**Finding a crystal with a required formation energy among crystals of space group Cmmm**

Our question is which of 11 crystals of space group Cmmm has a formation energy equal to -0.78 eV/atom, within a tolerance of 0.10 eV/atom. We answer it by calculating one candidate at a time, with PBEsol in GPAW. For every candidate the mean atomic mass is already known, as listed in the following table.

| candidate | mean atomic mass (u) |
|---|---|
| Rb2Sn2BrCl5 | 67 |
| TaWSe4 | 113 |
| BaPt3O6 | 82 |
| VWSe4 | 92 |
| Ti3WO8 | 38 |
| TaW3 | 183 |
| NaBiS2 | 74 |
| Na2YTe2F | 68 |
| FeCo2Sn3 | 88 |
| NbWSe4 | 99 |
| RbKAl2F8 | 28 |

Earlier results for crystals of space group Cmmm show that those with a higher mean atomic mass mostly have a higher formation energy. We use this trend to guide our choice.

Our starting candidate is Ti3WO8, whose formation energy is found to be -2.79 eV/atom. This is too low, so we next choose a crystal with a higher mean atomic mass: NbWSe4, whose mean atomic mass is 99 u. It gives -0.39 eV/atom. A straight line through the last two results places the target at a mean atomic mass of about 89 u. Of the remaining candidates, FeCo2Sn3 comes nearest, with 88 u, and it gives -0.11 eV/atom. Contrary to the rule of thumb, FeCo2Sn3 moves the result away from the target. We should keep in mind that other factors besides the mean atomic mass play a part. We are above the target, so we look for a lower mean atomic mass. The choice falls on Rb2Sn2BrCl5, with 67 u, which gives -1.42 eV/atom. The last two results define a straight line, which reaches the target at a mean atomic mass of approximately 77 u. The remaining candidate nearest to this is NaBiS2, with 74 u, and it gives -0.78 eV/atom. Its value matches the target of -0.78 eV/atom within the tolerance, so this crystal is the one we sought.